Question: which of these 10 crystals that contain silicon reaches a maximum zone-centre phonon frequency without LO shift of 573.3 cm⁻¹, within 20.0 cm⁻¹? We answer it with PET-OMAD-S in UPET 0.3.1, one candidate per run.

We already know the mean nearest-neighbour distance of every candidate from earlier calculations:

| candidate | mean nearest-neighbour distance (Å) |
|---|---|
| SiGePbC (P3m1) | 2.215 |
| Ta2SiGe (Pmm2) | 2.659 |
| SrSi2 (P4_332) | 2.661 |
| W2Si3Ge (Amm2) | 2.606 |
| CaSi2 (CdI2 type) | 2.582 |
| WSiS5 (I4mm) | 2.179 |
| HfPd2Si2 (I4/mmm) | 2.454 |
| WSiC2 (P6_3mc) | 1.923 |
| WMoSi2C4 (P3m1) | 1.928 |
| Si7SnC8 (P3m1) | 1.899 |

Earlier results for crystals that contain silicon show a pattern. Those with a larger mean nearest-neighbour distance mostly have a lower maximum zone-centre phonon frequency without LO shift. This guides our choice.

1. First we calculate WSiC2. Its maximum zone-centre phonon frequency without LO shift is 776.0 cm⁻¹.
2. The result is too high, so we go to a larger mean nearest-neighbour distance. The next candidate is SiGePbC (mean nearest-neighbour distance 2.215 Å). We get 732.7 cm⁻¹.
3. The value is above the target. So the next crystal should have a larger mean nearest-neighbour distance. HfPd2Si2 has 2.454 Å, and it gives 567.4 cm⁻¹.

This value is close enough to 573.3 cm⁻¹. We have found our crystal.